At which strain along [100] under uniaxial stress does the volume per atom of RbLiF2 (C2/c) reach 15.659 Å³, within 0.009 Å³? Calculations with PBEsol in Quantum ESPRESSO answer this. Calculations can be run at 0, +0.8, +1.6 and +2.4 % only.

The first run, at 0 %, gives 15.539 Å³. So far the result is too low, and because stretching a crystal usually gives it more volume, the search moves to +1.6 %: 15.658 Å³. This is within the tolerance. The search is complete after two runs.